For ZrTiO4 (I-4m2), the strain along [110] under uniaxial stress is sought at which a transverse strain of -0.5 % is obtained, with a tolerance of 0.1 %. All runs were carried out with PBEsol in Quantum ESPRESSO. Runs can be carried out at -2.4, -1.2, +1.2 and +2.4 % and at no other settings.

The first calculation, at +2.4 %, gives -1.0 %. Because a crystal that is stretched in one direction usually shrinks across it, and the current value is too low, the search was moved to +1.2 %. There, -0.5 % was obtained. The result therefore agrees with the target of -0.5 % within the tolerance, so no further runs were made. In total, two runs were required.